### Finding the right biaxial strain in the (111) plane for the density of Si3SnC4 (P-43m)

The question was at which biaxial strain in the (111) plane the density of Si3SnC4 (P-43m) reaches 4.583 g/cm³, to within 0.008 g/cm³. I've tried to answer it with PBEsol calculations in VASP. Bear in mind that the only settings available for runs are -1, -0.5, 0, +0.5 and +1 %.

To begin with I did a run at 0 % and got 4.505 g/cm³. So far the value had come out too low. As stretching a crystal usually lowers its density, the sensible next step was -0.5 %, and that run gave 4.543 g/cm³. A straight line through the last two runs reaches the target at about -1.03 %. The nearest available setting is -1 %, which gave 4.582 g/cm³. That falls within the tolerance, so no further runs were needed.